The question here is the biaxial strain in the (0001) plane at which the Fermi velocity of ZrWC2 (P-6m2) comes to 3.204 ×10⁵ m/s, within 0.020 ×10⁵ m/s. It is answered by calculations with PBEsol in GPAW. Calculations can be done at -2, -1, 0, +1 and +2 % and at no other setting.

The first run, at +2 %, gives 2.969 ×10⁵ m/s. A value that is too low at the outermost setting leaves a single direction open. The search therefore continues with 0 % and obtains 3.112 ×10⁵ m/s. A linear estimate from the last two runs puts the target at about −1.3 %. The nearest available setting, −1 %, gives 3.210 ×10⁵ m/s. With this value the target of 3.204 ×10⁵ m/s is met, and no further run is needed.

For reference, the runs are listed below in the sequence in which they were performed.

```
strain (%)  mean Fermi velocity (×10⁵ m/s)
2                                    2.969
0                                    3.112
−1                                   3.210
```